This section determines the pressure that brings the lattice parameter c of YCl3 (P6_3/m) to 3.958 Å within 0.003 Å. The calculations use r2SCAN in VASP. The setting must come from the list 0, 1, 2 and 3 GPa, as these are the only values at which a run is possible.

We start the search at 1 GPa, which gives 3.994 Å.

We are above the target but cannot yet tell which way to move, so we calculate at 2 GPa as well. This gives 4.008 Å.

Since the last change leads the wrong way, the next run goes to 0 GPa on the other side. It yields 3.956 Å.

Here the result reaches the target of 3.958 Å within the tolerance, and the search ends.